At which pressure does the density of LiLaCdP2 (Pmmm) come to 5.89 g/cm³, within 0.03 g/cm³? This question is answered here with PBEsol calculations in VASP 6.6.1. Only the settings 0, 2.5, 5 and 10 GPa were available for the runs.

I started with a run at 0 GPa, which gives 5.55 g/cm³.

Physics gives a clear hint here: pressure raises the density. With the value too low, the next setting to try was 5 GPa, and it produced 5.90 g/cm³.

This is close enough to the target of 5.89 g/cm³, so the search ended after two runs.